Finding the share of S replaced by Se that gives HgS (Pnma) a wanted effective electron mass

For HgS (Pnma), we look for the share of S replaced by Se that brings the effective electron mass to 0.356 mₑ, within 0.010 mₑ. Each setting is calculated with HSE06+D3(BJ), using VASP. The crystal structures were relaxed beforehand with r2SCAN+D3(BJ), a different method from the one used for these values. Only the following settings can be run: 25, 50, 75 and 100 %.

Run 1 is at 100 %. It gives 0.271 mₑ. First run: extreme setting, value too low. Only the settings on one side remain, so 50 % comes next. Result: 0.403 mₑ. A linear estimate through the two latest runs points to about 68 %. Taking the nearest setting, 75 %, we obtain 0.330 mₑ. Result: no setting found. Between 50 % and 75 % there is no further setting to try, and the target 0.356 mₑ lies between their results without either being within the tolerance. Closest: 75 %, 0.330 mₑ. Estimated crossing by a straight line: about 66 %.